Finding a crystal with a set minimum direct gap among crystals of space group P4/nmm

The question is which of 9 crystals of space group P4/nmm reaches a minimum direct gap of 0.681 eV, within 0.100 eV. We answer it by calculating one candidate after the other with rev-vdW-DF2 in VASP 6.6.1. Earlier calculations give the following values of formation energy for the candidates.

```
candidate  formation energy (eV/atom)
BiClO                           -1.46
SrGeCl4                         -1.73
MgSn2O3                         -1.79
CaGeCl4                         -1.59
BaGeCl4                         -1.83
Pb2SeS                          -0.61
MgSn2S3                         -0.70
BaSnO2                          -1.89
Sn2PbO3                         -1.37
```

Earlier results for crystals of space group P4/nmm show that those with a higher formation energy mostly have a smaller minimum direct gap. We use this to guide the choice. First we calculate CaGeCl4 and find 3.229 eV. The value lies above the target. Moving to a higher formation energy, we calculate Pb2SeS, whose formation energy is -0.61 eV/atom, and get 0.327 eV. By a straight-line estimate, we want a formation energy of about -0.73 eV/atom. The remaining candidate closest to this is MgSn2S3, at -0.70 eV/atom, and it gives 0.742 eV. The search is finished, since this crystal comes close enough to 0.681 eV. It took three runs.